Target: a lattice parameter c of 6.619 Å for GaAlP2 (P3m1), within 0.010 Å. Calculations with MACE-MPA-0 in MACE 0.3.16 search over share of Ga replaced by In. Available settings for runs: 0, 33.3, 66.7 and 100 %, and none in between.

The first run, at 33.3 %, gives 6.434 Å.

The value falls short of the target, and the right direction is not yet clear. At 100 %, the result is 6.622 Å.

The result lies within tolerance, and the search is complete after two runs.

Interpolation between the runs gives about 98.9 % for exactly 6.619 Å.